**Searching among crystals that contain gold for a crystal with a prescribed minimum direct gap**

We search 8 crystals that contain gold for a crystal with a minimum direct gap of 0.815 eV, accepting deviations up to 0.040 eV. Each candidate is calculated separately with SCAN in GPAW.

For each candidate, the volume per atom is already known from previous calculations, as the table shows.

| candidate | structure | volume per atom (Å³) |
|---|---|---|
| Au2GeS3 | Cc | 22.645 |
| Li3AuO | Pm-3m | 12.227 |
| Na3AuO | Pm-3m | 18.608 |
| Rb3AuO | Pm-3m | 33.198 |
| TiInAu | half-Heusler | 20.285 |
| GaAuS2 | I-42d | 21.142 |
| ZrInAu | half-Heusler | 22.093 |
| HfInAu | half-Heusler | 21.588 |

Earlier results for crystals that contain gold show that those with a larger volume per atom mostly have a smaller minimum direct gap, and this guides the choice of the next candidate. The calculation for HfInAu, the first candidate, yields 1.211 eV. To bring the value down toward the target, a crystal with a larger volume per atom is chosen next: ZrInAu, at 22.093 Å³, which gives 0.981 eV. The result is above the target, so we continue with Au2GeS3, a candidate with a larger volume per atom (22.645 Å³), and obtain 0.826 eV. This crystal thus meets the target within the tolerance, which concludes the search after three runs.